An elastic constant C12 of 56 GPa, to within 7 GPa, is sought among 14 crystals of space group P-6m2. Each candidate in turn is calculated with PET-MAD-S 1.6 in UPET.

Earlier calculations provide the volume per atom of every candidate, as listed in the following table.

```
candidate,volume per atom (Å³)
Ge2Pb,29.16
TaNbCN,11.23
Al3InC3,13.70
TiTaN2,10.03
Zn2In3Ag3,19.16
TaMoN2,10.35
LaZn3As2P,27.96
Pt4GePb,16.92
Na2IN,25.02
Ti4InGeC2,14.16
ZrHfMo2N4,10.98
Hf2NbVN4,10.54
La2VMoN4,12.47
TiRuWC,12.64
```

Among crystals of space group P-6m2, a larger volume per atom has mostly gone with a lower elastic constant C12 in earlier results, and the choice of candidates is guided by this.

The first candidate is La2VMoN4, with an elastic constant C12 of 100 GPa. The value is too high. A crystal with a larger volume per atom is taken next, Pt4GePb (16.92 Å³), and gives 242 GPa. The value for Pt4GePb departs from the target, contrary to expectation from its volume per atom. Other factors play a part, and the search proceeds. Since the result exceeds the target, Ge2Pb is chosen next for its larger volume per atom of 29.16 Å³. Its value is 35 GPa. A straight line through the last two results puts the target at a volume per atom of about 27.92 Å³. Of the candidates left, LaZn3As2P comes closest (27.96 Å³), and it gives 47 GPa. Joining the last two results by a straight line gives a volume per atom of about 27.06 Å³ for the target. Na2IN, with 25.02 Å³, is the closest of those remaining and gives 32 GPa. This goes against the rule of thumb: Na2IN lies further from the target, showing that volume per atom is not the whole story. The search goes on. Since the result falls short of the target, Zn2In3Ag3 is chosen next for its smaller volume per atom of 19.16 Å³. Its value is 52 GPa. This crystal matches the target within the tolerance and is the one sought.